Setting the biaxial strain in its plane to hit a target band gap for GeSe (single layer)

I looked for the biaxial strain in its plane at which GeSe (single layer) has a band gap of 1.16 eV, within 0.03 eV. The runs used r2SCAN in GPAW. All crystal structures come from an earlier relaxation with PBEsol. We can only run it at -1.5, 0, +1.5 and +3 %.

At 0 %, the result was 1.04 eV.

That was below the target, and one run can't show the direction. A second run at +1.5 % gave 1.17 eV.

This lies within the tolerance of the target. The search took two runs.

Interpolating between runs, exactly 1.16 eV would be reached at about +1.38 %.